## Searching crystals that contain gallium for a target effective hole mass

Target: an effective hole mass of 0.317 mₑ ± 0.020 mₑ, sought among 13 crystals that contain gallium. Each candidate is a separate LDA calculation in GPAW 26.7.0.

Previous calculations supply the band gap of each candidate, shown in the table that follows.

| candidate | structure | band gap (eV) |
|---|---|---|
| GaInP2 | Pmc2_1 | 0.98 |
| Al2GaBAs4 | P-42m | 0.54 |
| LiGaTe2 | I-42d | 1.64 |
| GaWBiO6 | P312 | 1.42 |
| Ga2AsBr | Pmn2_1 | 0.74 |
| AlGa3P4 | Amm2 | 1.43 |
| Al2GaAs2P | Imm2 | 1.33 |
| Al3GaB2N6 | P3m1 | 3.64 |
| Ga3AlAs4 | P-43m | 0.79 |
| Al3GaSb2As2 | Cmm2 | 0.43 |
| Al3GaP4 | P-43m | 1.47 |
| GaBS2 | P-6m2 | 1.06 |
| AlGa3Sb4 | P-43m | 0.40 |

Earlier work on crystals that contain gallium suggests that their band gaps and effective hole masses mostly rise together, a larger band gap going with a larger effective hole mass. That guided the selection here. First candidate: Al3GaB2N6, 0.714 mₑ. Too high. Moving to a smaller band gap, the search takes LiGaTe2, at 1.64 eV, which returns 0.323 mₑ. The search ends with this crystal, whose result is within the tolerance.